Which of the crystals that contain beryllium has the required minimum direct gap

This search covers 12 crystals that contain beryllium. The goal is a minimum direct gap of 4.3 eV within 0.2 eV, and candidates are calculated one after another using WC in FLEUR. Before these calculations, all structures had been relaxed with PBEsol. Each candidate's mean atomic mass is known beforehand and appears in the table below.

| candidate | structure | mean atomic mass (u) |
|---|---|---|
| LiBeAs | P4/nmm | 30 |
| BeSe | zinc blende | 44 |
| Zn3BeTe4 | P3m1 | 89 |
| CaBe2Sb2 | P-3m1 | 60 |
| BeF2 | P3_121 | 16 |
| ZnBeSe2 | P3m1 | 58 |
| BeO | P4_2/mnm | 13 |
| BaBe2N2 | I4/mcm | 37 |
| MgBeHg2Te4 | P3m1 | 118 |
| Be2C | antifluorite | 10 |
| MgZn2BeTe4 | P3m1 | 84 |
| BeTe | wurtzite | 68 |

Among crystals that contain beryllium, a higher mean atomic mass has mostly gone with a smaller minimum direct gap in earlier results, and this guides which candidate to try next.

Run 1: Zn3BeTe4, giving 1.5 eV. The result falls short, so we pick ZnBeSe2, with a lower mean atomic mass of 58 u. Its result is 2.2 eV. To bring the value up toward the target, we try a lower mean atomic mass. LiBeAs, at 30 u, gives 1.3 eV. LiBeAs went the wrong way, contrary to the rule of thumb. Clearly the mean atomic mass does not decide everything here, and we carry on. Since the value is too low, the next choice is Be2C, whose mean atomic mass of 10 u is lower. It yields 4.2 eV. This crystal falls within the tolerance of the target, so the search ends with it.